The target is a longitudinal speed of sound of 6.15 km/s, with a tolerance of 0.10 km/s, and the candidates are 12 crystals that contain zirconium. Their longitudinal speed of sound is calculated one by one with r2SCAN in VASP 6.6.1.

The mean atomic mass of every candidate is already known and is listed in the following table.

```
candidate,mean atomic mass (u)
Zr3HfN4 (Pm-3m),64
SrZrO3 (P4/mbm),45
ZrCo2 (cubic Laves),70
ZrPtGe (half-Heusler),120
ZrCdCu2Se4 (I-42m),81
ZrHfSi4 (P-1),64
Zr2PC (P4/mmm),56
ZrMo2 (cubic Laves),94
ZrSiO4 (I4_1/amd),31
ZrW2 (cubic Laves),153
ZrCr2 (cubic Laves),65
Rb2ZrCl6 (Fm-3m),53
```

The choice was guided by a trend seen in earlier results for crystals that contain zirconium, namely that a higher mean atomic mass mostly comes with a lower longitudinal speed of sound.

The first candidate is ZrCdCu2Se4, and its longitudinal speed of sound comes out as 3.85 km/s.

With the result too low, ZrSiO4 is chosen next for its lower mean atomic mass of 31 u. It gives 8.95 km/s.

The last two results define a straight line that reaches the target at a mean atomic mass of about 58 u. Of the candidates not yet calculated, Zr2PC (56 u) is closest, and its result is 7.51 km/s.

A straight line through the last two results puts the target at a mean atomic mass of about 80 u. Of the remaining candidates, ZrCo2 comes nearest, with 70 u, and it gives 6.11 km/s.

Since this lies within the tolerance, the crystal in question is the one sought, and the search stops after four runs.